**Search over biaxial strain in the (0001) plane for a target minimum optical phonon frequency in TaB2 (P6/mmm)**

Goal: find the biaxial strain in the (0001) plane at which the minimum optical phonon frequency of TaB2 (P6/mmm) reaches 402 cm⁻¹, within 1 cm⁻¹. Calculations with PBE in VASP 6.6.1 are used to answer this. Runs can be done at -0.75, 0, +0.75 and +1.5 % only.

First run at 0 %: 397 cm⁻¹.
That is too low, and one run does not show which way to move, so a second run goes at +1.5 %. It gives 383 cm⁻¹.
The target should fall at about −0.54 %, going by a straight line through the last two runs. −0.75 % is the nearest available choice and gives 402 cm⁻¹.
This meets the tolerance. Search finished.